We ask at which pressure the volume per atom of ReMoS4 (P-6m2) reaches 16.797 Å³, within 0.030 Å³, and answer with PBE+D3(BJ) calculations in GPAW. We treat the settings as a discrete list: 0, 0.5, 1, 1.5 and 2 GPa. A run at any value outside this list is not possible.

We begin at 0 GPa, which gives 16.942 Å³. The last value is too high, and pressure lowers the volume per atom. So we step to 1 GPa, where the calculation returns 16.645 Å³.

We fit a straight line to the last two runs and read off about 0.49 GPa. The run at 0.5 GPa, nearest to that, gives 16.791 Å³. This result meets the target within the tolerance, and the search ends.